A search among crystals that contain gallium for a given effective hole mass

The search covers 11 crystals that contain gallium, with an effective hole mass of 0.706 mₑ, within 0.020 mₑ, as the aim. One candidate at a time is calculated with GLLB-SC in GPAW 26.7.0. All structures used here had previously been relaxed with PBE. The table below lists the band gap of every candidate, taken from earlier calculations.

<table>
<tr><th>candidate</th><th>structure</th><th>band gap (eV)</th></tr>
<tr><td>ScAlGaN3</td><td>P3m1</td><td>3.023</td></tr>
<tr><td>GaAlP2</td><td>Pmc2_1</td><td>2.384</td></tr>
<tr><td>Ga2AsP</td><td>R3m</td><td>1.400</td></tr>
<tr><td>ScGa2BN4</td><td>Pm</td><td>3.572</td></tr>
<tr><td>AlGa7N8</td><td>Cm</td><td>3.294</td></tr>
<tr><td>Ga6AsP5</td><td>C2</td><td>2.276</td></tr>
<tr><td>Ca3Ga2N4</td><td>C2/c</td><td>3.632</td></tr>
<tr><td>AlGa6InP8</td><td>Pm</td><td>2.254</td></tr>
<tr><td>Ga6P5N</td><td>C222</td><td>1.474</td></tr>
<tr><td>Al7GaN8</td><td>P3m1</td><td>5.301</td></tr>
<tr><td>Ga8As3P5</td><td>Pm</td><td>1.571</td></tr>
</table>

Earlier results for crystals that contain gallium show that those with a larger band gap mostly have a larger effective hole mass. The choice of candidate follows this rule.

First, AlGa6InP8 is calculated, giving 0.256 mₑ.

This result is too low, so a crystal with a larger band gap is taken next: Ca3Ga2N4, with a band gap of 3.632 eV. It gives 0.715 mₑ.

The result meets the target of 0.706 mₑ within the tolerance, so this is the crystal sought.